Tuning the change in volume per atom of NbB2 (P6/mmm) by pressure

The aim is to find the pressure at which the change in volume per atom of NbB2 (P6/mmm) reaches −2.5 %, within 0.1 %. This is determined by a series of PBEsol calculations in VASP 6.6.1. Within this study, a crystal can be evaluated at 2, 4, 6 and 8 GPa only.

A first calculation is made at 6 GPa and returns −1.9 %. The result lies above the target. To establish which way to proceed, the calculation is repeated at 4 GPa, with the result −1.3 %. According to a linear estimate based on the last two runs, the target should be met at about 8.0 GPa. At 8 GPa, the nearest setting that can be used, the result is −2.5 %. The target of −2.5 % is thereby met within the tolerance, and the search stops here.